### Band gap across crystals of space group R3m

I used PBE0@PBE in GPAW 26.7.0 to find which of 13 crystals of space group R3m reaches a band gap of 3.7 eV. The tolerance was 0.2 eV, and each run covered one candidate. The crystal structures had been relaxed beforehand with PBE, a different method from the one used here. Below is the mean atomic mass of each candidate, known before the search.

| candidate | mean atomic mass (u) |
|---|---|
| MgZnSeS | 50.18 |
| LuAlO3 | 49.99 |
| CsLaNF | 76.21 |
| GeSnTeS | 87.75 |
| Al2O3 | 20.39 |
| NaNbS3 | 42.42 |
| AlBP2 | 24.93 |
| GeTe | 100.11 |
| Ge2SiN4 | 32.77 |
| MgGaInO4 | 38.98 |
| AlInP2 | 50.94 |
| Ge4TeSe3 | 81.88 |
| KTaO3 | 53.61 |

Earlier results for crystals of space group R3m show that those with a higher mean atomic mass mostly have a smaller band gap. I used that to choose among the candidates. I started with NaNbS3, which gives 2.0 eV. The value is too low. Next came Al2O3, with a lower mean atomic mass of 20.39 u. That gives 6.4 eV. A straight line through the last two results puts the target at a mean atomic mass of about 33.91 u. Ge2SiN4 comes nearest among those left, at 32.77 u. It gives 3.8 eV. This is the one. The search among the crystals stops here.